The task is to find the biaxial strain in the (0001) plane at which SiO2 (P3_121) has a volume per atom of 13.54 Å³, within 0.03 Å³, using PET-OMat-S calculations in UPET 0.3.1. The search is confined to -1, 0, +1 and +2 %, as these are the only settings at which runs can be made.

At 0 %, the starting point, the result is 13.29 Å³. It is well established that stretching a crystal usually gives it more volume. Given that the current value is too low, +1 % is the natural next choice, and it yields 13.52 Å³. Close enough: the search is complete.